**Target minimum direct gap search across crystals that contain arsenic**

Task: among 12 crystals that contain arsenic, locate one whose minimum direct gap lies within 0.07 eV of 0.42 eV. Each candidate gets its own r2SCAN calculation in the unnamed plane-wave code.

Earlier calculations supply the mean nearest-neighbour distance of the candidates. They appear in the following table.

<table>
<tr><th>candidate</th><th>structure</th><th>mean nearest-neighbour distance (Å)</th></tr>
<tr><td>AlIn5As3P3</td><td>P3m1</td><td>2.54</td></tr>
<tr><td>AlGa2Sb2As</td><td>Imm2</td><td>2.53</td></tr>
<tr><td>AlIn2Sb2As</td><td>Imm2</td><td>2.62</td></tr>
<tr><td>YInAsN</td><td>P3m1</td><td>2.32</td></tr>
<tr><td>Al2GaAs3</td><td>Imm2</td><td>2.46</td></tr>
<tr><td>Al5AsP4</td><td>I-4</td><td>2.38</td></tr>
<tr><td>Ga2SbAs</td><td>Pmn2_1</td><td>2.50</td></tr>
<tr><td>GaIn4AsP4</td><td>R3m</td><td>2.51</td></tr>
<tr><td>Ba2ZnAsN</td><td>P2_1/m</td><td>2.36</td></tr>
<tr><td>TaAsP4O10</td><td>Pc</td><td>1.64</td></tr>
<tr><td>Ga2In3As2P3</td><td>Imm2</td><td>2.48</td></tr>
<tr><td>Ba8As4H2O</td><td>I4/mmm</td><td>2.84</td></tr>
</table>

Earlier results for crystals that contain arsenic show that those with a larger mean nearest-neighbour distance mostly have a smaller minimum direct gap. This guides the choice of candidates.

1. We begin the search at AlIn5As3P3, which yields 0.79 eV.
2. That is too high, so we move to a crystal with a larger mean nearest-neighbour distance: AlIn2Sb2As, at 2.62 Å. It gives 0.43 eV.

This crystal fits 0.42 eV, so the search closes after two runs.